This section determines the shear strain between [001] and [110] at which the minimum direct gap of Si3N4 (I-43d) reaches 5.501 eV, within 0.010 eV, using HSE06@PBE calculations in GPAW. The calculations start from structures that had already been relaxed with PBE. Runs can be carried out at 0, +1.12, +2.25 and +3.38 %, and at no other setting.

The search begins at +1.12 %, where the result is 5.598 eV. This value is too high, and a single run does not show which direction to take, so a second run is made at +3.38 %. It gives 5.405 eV.

A straight line through the last two runs reaches the target at about +2.3 %. The nearest available setting is +2.25 %, which gives 5.504 eV. With the result inside the tolerance, the search is complete after three runs.

The runs are summarized below in the sequence in which they were made.

```
strain (%)  minimum direct gap (eV)
1.12                          5.598
3.38                          5.405
2.25                          5.504
```